## Effect of biaxial strain in the (110) plane on the in-plane stress of Al4CuRu (P4/mmm)

Sought here is the biaxial strain in the (110) plane at which Al4CuRu (P4/mmm) attains an in-plane stress of -2.340 GPa, within 0.300 GPa, as calculated with PET-OMAD-S in UPET. For this search, the permitted settings are -1.5, -0.75, +0.75 and +1.5 % and no others.

A first run at +1.5 % results in 2.882 GPa. Because more stretching needs more tensile stress, a value that is too high calls for a move toward -0.75 %. The run there gives -1.333 GPa. According to a straight line through the last two runs, about -1.29 % should meet the target. The run at -1.5 %, the closest setting, gives -2.917 GPa. Although -2.340 GPa lies between the results for -1.5 % and -0.75 %, two neighbouring settings, neither is within the tolerance, and the search stops without a match. The nearer is -1.5 %, giving -2.917 GPa. Linear interpolation between them reaches the target at about -1.23 %.